At which share of Se replaced by Te does the volume per atom of Sn4Se3S5 (R3m) reach 25.814 Å³, within 0.100 Å³? Answered by PBE calculations in the unnamed code. Settings other than 0, 33.3, 66.7 and 100 % cannot be run.

At 66.7 % the result is 27.559 Å³.

Above target, direction unknown. Second run at 33.3 %: 26.742 Å³.

Not yet there, so further on to 0 %: 25.855 Å³.

The target of 25.814 Å³ is met within tolerance, so the search stops here.